The minimum direct gap across crystals that contain aluminium and the choice of a candidate

Which of 12 crystals that contain aluminium has a minimum direct gap of 7.37 eV, to within 0.30 eV? To answer this, the minimum direct gap is calculated candidate by candidate with mBJ, using VASP 6.6.1. The geometries entering the calculations had been obtained earlier by relaxation with r2SCAN.

For every candidate the mean atomic mass is known in advance, and it is given in the table below.

| candidate | structure | mean atomic mass (u) |
|---|---|---|
| Al2InBN4 | P3m1 | 29 |
| Zn6Al3GaO12 | Cm | 33 |
| Al2SiO5 | Pnma | 20 |
| AlGa4In3N8 | Pm | 48 |
| BaAl2SnO6 | I-42m | 41 |
| LiAlO2 | I4_1/amd | 16 |
| Al2In4SbAs5 | Cm | 84 |
| GaAlP2 | Cm | 40 |
| YScAl4N6 | Cm | 27 |
| YAlBN3 | P3m1 | 28 |
| AlGaIn2Sb4 | P-4m2 | 102 |
| YSc3Al2N6 | Pmm2 | 30 |

Among crystals that contain aluminium, a higher mean atomic mass has in earlier results mostly gone together with a smaller minimum direct gap. The search uses this to decide which candidate to try.

1. For Zn6Al3GaO12, with which the search opens, the result is 3.15 eV.
2. To raise the value toward the target, a crystal with a lower mean atomic mass is chosen next: LiAlO2, at 16 u, which gives 8.23 eV.
3. By a straight line through the last two results, the target lies near a mean atomic mass of 19 u. Al2SiO5 comes closest among the rest (20 u) and gives 7.29 eV.

With this value inside the tolerance, the crystal sought has been found, and the search ends after three runs.